Calculations with PBEsol, run in Quantum ESPRESSO, were set up to find the biaxial strain in the (100) plane at which the volume per atom of HfTiNb2C4 (C2/m) reached 11.03 Å³, give or take 0.01 Å³. Only a fixed set of settings was available for the simulations: -1.5, -1, -0.5 and 0 %.

The initial run was made at −0.5 % and gave 10.98 Å³.

The value so far was too low. Since stretching a crystal usually gives it more volume, the next run used 0 %, which gave 11.05 Å³. In the end the target of 11.03 Å³ was bracketed but not met. The results for the neighbouring settings −0.5 % and 0 % both fell outside the tolerance, with 0 % nearer at 11.05 Å³. Joining them with a straight line gave an estimate of about −0.14 % for the point where the target would be reached.